Finding the strain along [110] under uniaxial stress that gives SrLi4Se2I2 (P4/mmm) a chosen volume per atom

To find where the volume per atom of SrLi4Se2I2 (P4/mmm) equals 27.14 Å³ within 0.03 Å³, we vary the strain along [110] under uniaxial stress and calculate each setting with PBEsol in Quantum ESPRESSO. We compute this quantity only at -2, -1, 0, +1 and +2 %.

The search begins at 0 %, which yields 27.41 Å³. The value so far is too high. Since stretching a crystal usually gives it more volume, the next run uses -1 %, which gives 27.28 Å³.

A straight line through the last two runs reaches the target at about -2.1 %. The nearest available setting, -2 %, gives 27.15 Å³. The result meets the tolerance, and no further runs are needed.